Problem: which of 10 crystals of the NiAs type has a density of states near the Fermi level of 0.90 states/eV per atom, within 0.03 states/eV per atom? The density of states near the Fermi level is calculated for one candidate at a time with MS2 in GPAW 26.7.0. These values were computed on structures relaxed beforehand with PBE.

Already available for each candidate is its mean atomic mass, as listed here.

| candidate | mean atomic mass (u) |
|---|---|
| PdSe | 92.7 |
| CdTe | 120.0 |
| CrTe | 89.8 |
| VP | 41.0 |
| SiGe | 50.4 |
| FeSe | 67.4 |
| FeS | 44.0 |
| ZnTe | 96.5 |
| FeTe | 91.7 |
| HfN | 96.2 |

For crystals of the NiAs type, a higher mean atomic mass mostly goes with a lower density of states near the Fermi level, as earlier results show. We use this to choose.

For CdTe, the first candidate, the result is 0.19 states/eV per atom. Too low, then. Next is FeSe, whose mean atomic mass of 67.4 u is lower, and it yields 0.99 states/eV per atom. To bring the result down, the search picks a crystal with a higher mean atomic mass: FeTe (91.7 u). It gives 0.88 states/eV per atom. Since this crystal meets the target, the search is complete after three runs.